The question was at which pressure the lattice parameter a of VPb2BiO6 (P4/mmm) would reach 4.032 Å, within 0.006 Å, and we answered it with PBEsol calculations in the unnamed plane-wave code. Only the settings 0, 3, 6 and 12 GPa are admissible for the calculations.

The first run, at 0 GPa, gave 4.157 Å. At this point the value was too high. We knew that pressure usually shortens the lattice parameters, so we moved to 3 GPa, which gave 4.124 Å. From the last two runs, a linear estimate gave about 11.4 GPa. We could not run exactly there, so we took 12 GPa and got 4.028 Å. That was within the tolerance, so we stopped there.